Screening crystals that contain gallium for a target effective electron mass

Goal: find one of 8 crystals that contain gallium with an effective electron mass of 0.4 mₑ, within 0.1 mₑ. Candidates are calculated one by one with LDA in SIESTA. Earlier calculations give the minimum direct gap of every candidate. The values are listed below.

<table>
<tr><th>candidate</th><th>minimum direct gap (eV)</th></tr>
<tr><td>Ga3P3H2 (R3m)</td><td>1.395</td></tr>
<tr><td>GaInS2 (P6_3mc)</td><td>0.959</td></tr>
<tr><td>GaAl3As4 (P-43m)</td><td>1.285</td></tr>
<tr><td>AlGaIn3N5 (R3m)</td><td>0.439</td></tr>
<tr><td>NbGaO4 (C2/m)</td><td>3.696</td></tr>
<tr><td>YGaN2 (Cm)</td><td>1.449</td></tr>
<tr><td>ScAlGa2O6 (Cm)</td><td>3.479</td></tr>
<tr><td>AlGa2SbAs2 (I-4m2)</td><td>0.337</td></tr>
</table>

In earlier results for crystals that contain gallium, the minimum direct gap and the effective electron mass mostly rise together. A larger minimum direct gap points to a larger effective electron mass. This guides the search. The search begins with GaInS2, which gives 0.1 mₑ. The result is below the target. Next is YGaN2, whose minimum direct gap is larger, at 1.449 eV. It gives 0.2 mₑ. This falls short. The next candidate, ScAlGa2O6, has a larger minimum direct gap of 3.479 eV. Its result is 0.4 mₑ. This crystal is the match. The search took three runs.